Objective: identify which of 12 crystals of space group I-4 has a band gap of 2.8 eV, within 0.1 eV. The band gap is calculated with PBEsol in VASP, one candidate at a time. The crystal structures were relaxed beforehand with a different method, PBE.

The table below gives the mean atomic mass of every candidate, which is known beforehand.

| candidate | mean atomic mass (u) |
|---|---|
| Zr2SiPbO8 | 45 |
| AlCuSiSe4 | 62 |
| SrCaMo2O8 | 37 |
| GaInCu2Se4 | 78 |
| BaSrRuSnO6 | 54 |
| BaCoSnTe4 | 118 |
| ZrHfSiGeO8 | 42 |
| Ge5SnN8 | 42 |
| SrCaTiSnO6 | 39 |
| Mg2SiSnN4 | 31 |
| KIn2AgSe4 | 87 |
| GaCuBTe4 | 93 |

Earlier results for crystals of space group I-4 show that a higher mean atomic mass mostly goes with a smaller band gap. This guides the choice among crystals of space group I-4. Candidate 1: BaCoSnTe4. Result: 0.0 eV. The last value is too low. Moving to a lower mean atomic mass, the next candidate is AlCuSiSe4, with 62 u. It gives 1.6 eV. To raise the value, a crystal with a lower mean atomic mass is taken: SrCaMo2O8, at 37 u. Its result is 3.5 eV. By a linear estimate from the last two results, the target lies at a mean atomic mass near 46 u. Zr2SiPbO8, at 45 u, is the closest remaining candidate and gives 1.9 eV. Joining the last two results by a straight line gives a mean atomic mass of roughly 40 u for the target. The closest candidate left is SrCaTiSnO6, with 39 u. It gives 2.8 eV. The target of 2.8 eV is met by this crystal, and the search stops here.